Selection of a crystal of prescribed maximum zone-centre phonon frequency without LO shift from crystals that contain indium

The target is a maximum zone-centre phonon frequency without LO shift of 520 cm⁻¹ ± 20 cm⁻¹. Among 12 crystals that contain indium, candidates are calculated one by one using PBE (VASP). The mean atomic mass of each candidate is known beforehand and listed below.

| candidate | mean atomic mass (u) |
|---|---|
| InF3 (ReO3 type) | 43 |
| Sc2Al2InN5 (C2/m) | 33 |
| AlIn2As2P (Cm) | 73 |
| LuInCu2 (Heusler) | 104 |
| AlIn3Bi4 (P-43m) | 151 |
| GaIn2Sb2P (P3m1) | 96 |
| InBP2 (P3m1) | 47 |
| In6Sb5P (P-3m1) | 111 |
| LuInO3 (P3m1) | 68 |
| InNiCuAg (F-43m) | 86 |
| YScIn2N4 (C2/m) | 52 |
| LiZr2InNi (Cmmm) | 73 |

Candidates are ordered using a trend found earlier for crystals that contain indium, in which a higher mean atomic mass mostly goes with a lower maximum zone-centre phonon frequency without LO shift.

The first candidate, InNiCuAg, gives a maximum zone-centre phonon frequency without LO shift of 175 cm⁻¹. The result is too low. Next is a crystal with a lower mean atomic mass: Sc2Al2InN5, with 33 u. It gives 651 cm⁻¹. A linear estimate in mean atomic mass gives about 48 u. The best match left is InBP2 (47 u), with 692 cm⁻¹. InBP2 departs from the assumed trend, so factors other than mean atomic mass also contribute. The search continues. The next candidate, AlIn2As2P, has a higher mean atomic mass of 73 u, chosen because the last result was too high. Its result is 394 cm⁻¹. The last two points, taken as linear, give a mean atomic mass of about 62 u for the target. The nearest remaining candidate, LuInO3 with 68 u, gives 509 cm⁻¹. The crystal therefore matches the target of 520 cm⁻¹ within tolerance, after five runs.